The question in this section is which of 10 crystals of space group R32 has a formation energy of −2.1919 eV/atom, to within 0.1000 eV/atom. The formation energy was calculated one candidate at a time with PBE in the unnamed plane-wave code. The table below lists the volume per atom of each candidate, taken from earlier calculations.

```
candidate	volume per atom (Å³)
NaLiTa2O6	11.575
SrZrTi2O6	11.939
In5Sn	27.766
SrGeSe3	28.546
Zr3W3Bi2	20.141
SrGeS3	24.380
CsBe2BO3F2	14.184
TaNb2N3	10.939
AlGaO3	9.403
YScAl2O6	10.045
```

Previous results indicate that, for crystals of space group R32, those with a larger volume per atom tend to have a higher formation energy as well. I used this to select the candidates. For the first candidate, YScAl2O6, the formation energy is −3.1964 eV/atom. The result falls short of the target, so CsBe2BO3F2 was chosen for its larger volume per atom (14.184 Å³). It gives −2.8320 eV/atom. The last two results give a linear estimate of about 21.455 Å³ for the volume per atom. Among those left, Zr3W3Bi2 comes nearest at 20.141 Å³, and its result is 0.2840 eV/atom. The search therefore ended without a match. On the basis of the results so far and the rule guiding the search, the crystal being sought should have a volume per atom between 14.184 Å³ and 20.141 Å³, yet none of the untried candidates falls within that range. The closest result was that of CsBe2BO3F2, at −2.8320 eV/atom.